I wanted to find which of 11 crystals of space group P-4m2 has a Young's modulus of 100.89 GPa, within 8.00 GPa, calculating the Young's modulus for one candidate at a time with PBE in VASP. For each candidate, the mean nearest-neighbour distance from earlier calculations is as follows.

```
candidate	mean nearest-neighbour distance (Å)
ZnBeS2	2.194
Al2Ga3InN6	1.960
Zn2SeS	2.400
MoSiC2	1.948
NaLi2AgSe2	2.749
KNa3Te2	3.258
InBP2	2.188
Al2BiAs	2.589
AlBP2	2.126
GaAlN2	1.923
MgSnN2	2.099
```

To choose among the candidates, I rely on earlier results for crystals of space group P-4m2, which show that those with a larger mean nearest-neighbour distance mostly have a lower Young's modulus.

I started with Al2Ga3InN6 and obtained 238.45 GPa. The result is above the target. Next came Al2BiAs, with a larger mean nearest-neighbour distance of 2.589 Å, which gave 72.98 GPa. A straight line through the last two results puts the target at a mean nearest-neighbour distance of about 2.483 Å. Of the remaining candidates, Zn2SeS comes nearest (2.400 Å), and it gave 77.82 GPa. The result is below the target. Next came ZnBeS2, with a smaller mean nearest-neighbour distance of 2.194 Å, which gave 115.42 GPa. I stopped after four runs without finding the crystal. Given the search rule and my results, its mean nearest-neighbour distance should lie between 2.194 Å and 2.400 Å, and every untried candidate falls outside that range. The best I reached was 115.42 GPa for ZnBeS2.